The band gap of crystals of space group C2: selection of a crystal with the wanted value

From 10 crystals of space group C2, a crystal with a band gap of 3.420 eV, within 0.100 eV, is to be found. Candidates are calculated singly with LDA in Quantum ESPRESSO 7.5. Relaxation of the crystal structures had been carried out with PBE in advance. The candidates are listed with their known mean atomic mass.

```
candidate,mean atomic mass (u)
VGaCu4Se8,71.90
Zr2HfCN2,66.83
MgSc4HfIn2O12,40.21
Y2TaNbO8,48.30
SiO2,20.03
MgScHfIn5O12,50.69
TaNbN2,75.47
ScInGe2O7,37.91
GeCO4,24.77
LaYNb2O8,45.13
```

Among crystals of space group C2, a higher mean atomic mass has mostly been found together with a smaller band gap in earlier calculations, and the search is guided accordingly.

A band gap of 0.000 eV is obtained for VGaCu4Se8, the first candidate.

The result is too low. ScInGe2O7, whose mean atomic mass is lower at 37.91 u, follows and gives 2.617 eV.

A linear estimate from the last two results places the target near a mean atomic mass of 27.48 u. The closest remaining candidate, GeCO4 at 24.77 u, yields 3.740 eV.

The search was ended without a match. From the results obtained and the rule applied in the search, the wanted crystal is expected to have a mean atomic mass between 24.77 u and 37.91 u, but none of the untried candidates falls in this range. The closest value was found for GeCO4, at 3.740 eV.